Biaxial strain in the (001) plane and the density of SiGeO4 (Cmmm): locating a target value

The task is to find the biaxial strain in the (001) plane at which SiGeO4 (Cmmm) has a density of 5.353 g/cm³. A deviation of 0.020 g/cm³ is allowed. Each run is a calculation with PET-OMAD-S+D3(BJ), done in UPET 0.3.1. A calculation is possible at -1.5, 0, +1.5 and +3 %, but at no other setting.

First, a run at +1.5 %. This gives 5.244 g/cm³. We have a value that is too low. It is known that stretching a crystal usually lowers its density. This points to 0 % as the next setting. That run gives 5.359 g/cm³. This is within the tolerance, so the search ends.